Using VASP with PBE+D3(BJ), the ionisation energy is calculated for candidates from 13 films with (100) faces, one at a time, until one reaches 5.187 eV within 0.090 eV. Structural relaxation was carried out separately, with PBEsol, before the present calculations were run.

Earlier calculations give the following values of band gap for the candidates.

| candidate | crystal structure | film | band gap (eV) |
|---|---|---|---|
| Li3SbO4(100) | I4/mmm | 10.4 Å | 1.8 |
| Al4N3F3(100) | C2 | 16.2 Å | 1.7 |
| MgGe3SnO8(100) | – | 10 Å, Sn at the surface | 3.4 |
| SiGe2Sn(100) | Pmn2_1 | 10.3 Å, H-capped | 0.9 |
| Ga2BSb2As(100) | Imm2 | 4.0 Å | 0.9 |
| AlInO3(100) | C2/m | 18.9 Å | 2.6 |
| SiGeN2O(100) | P2_1 | 19.2 Å | 3.0 |
| InAgSe2(100) | P4/nmm | 7.9 Å | 0.2 |
| MgZnGe3O8(100) | – | 10 Å, Zn at the surface | 3.1 |
| Si2GeC(100) | Pmn2_1 | 8.5 Å | 0.3 |
| Al2GaSb2As(100) | Imm2 | 4.2 Å | 1.5 |
| ZnCd4Se3S2(100) | Imm2 | 8.3 Å | 1.7 |
| In4SbPN2(100) | – | 8 Å, Sb at the surface | 1.0 |

Earlier results for films with (100) faces show that those with a larger band gap mostly have a higher ionisation energy, and this guides the choice of candidates.

1. SiGeN2O(100) is taken first, and its ionisation energy is 6.796 eV.
2. This is too high, so a crystal with a smaller band gap comes next: In4SbPN2(100), whose band gap is 1.0 eV. It gives 5.017 eV.
3. Since the result is below the target, Al2GaSb2As(100) is chosen next for its larger band gap of 1.5 eV. Its result is 5.162 eV.

This crystal is therefore the one being looked for.